# The hunt for a set density among crystals of space group I-4m2 that contain nitrogen

Calculations with LDA in CP2K 2026.2 are made one candidate at a time, to find which of 11 crystals of space group I-4m2 that contain nitrogen has a density of 6.021 g/cm³, within 0.100 g/cm³.

Already on hand for all candidates is the mean atomic mass, given below.

```
candidate   mean atomic mass (u)
La3Ti2N3O4                    52
Sc2InN3                       41
YSc2InN4                      44
B3PN2                         15
Ti2Al3N3O4                    24
TiMoN                         53
Sc2AlN3                       26
AlIn2SbN2                     68
Ga2InN3                       49
AlIn2Sb2N                     86
In3P2N                        70
```

Previous results offer a hint for crystals of space group I-4m2 that contain nitrogen: where the mean atomic mass is higher, the density is mostly higher too.

1. Starting with La3Ti2N3O4, the calculation gives 6.666 g/cm³.
2. Too high, then. Next is Sc2InN3, whose mean atomic mass of 41 u is lower, and it yields 4.780 g/cm³.
3. The last two points suggest, along a straight line, a mean atomic mass near 48 u. Among those left, Ga2InN3 is closest at 49 u, and its result is 6.574 g/cm³.
4. Joining the last two results with a straight line points to a mean atomic mass of roughly 47 u. That makes YSc2InN4, with 44 u, the next choice. It returns 6.013 g/cm³.

This is the crystal the search was looking for, found after four runs.